Determination of the pressure that sets the maximum zone-centre phonon frequency without LO shift of WSe2 (P6_3/mmc)

The task is to find the pressure at which the maximum zone-centre phonon frequency without LO shift of WSe2 (P6_3/mmc) reaches 310.5 cm⁻¹, within 0.6 cm⁻¹. This is determined by calculations with PBE+D3(BJ) in VASP. Runs are limited to 0, 1.5, 3 and 6 GPa.

Run 1 at 0 GPa gives 305.5 cm⁻¹.

Run 1 was made at an extreme setting. Its result falls short of the target, which leaves the settings on one side as the only candidates. 3 GPa follows and yields 311.7 cm⁻¹.

With the target between the values at 0 GPa and 3 GPa, the next setting is 1.5 GPa. The result is 308.7 cm⁻¹.

Settings 1.5 GPa and 3 GPa are adjacent among those available, and the target of 310.5 cm⁻¹ lies between their results. Neither result is within the tolerance. The closest is that of 3 GPa, at 311.7 cm⁻¹. Linear interpolation between the two results reaches 310.5 cm⁻¹ at about 2.4 GPa.